Which pressure gives TiSi5N8 (I-4) a lattice parameter c of 6.4465 Å, within 0.0060 Å, is the question here, and calculations with PET-MAD-S 1.6+D3(BJ) in UPET 0.3.1 settle it. We restrict the runs to 0, 3, 6 and 9 GPa, and no intermediate settings are computed.

The first run, at 0 GPa, gives 6.5209 Å.

The search now has a value that is too high. Because pressure usually shortens the lattice parameters, it turns to 6 GPa, and this run produces 6.4433 Å. The value now falls within the tolerance, which ends the search after two runs.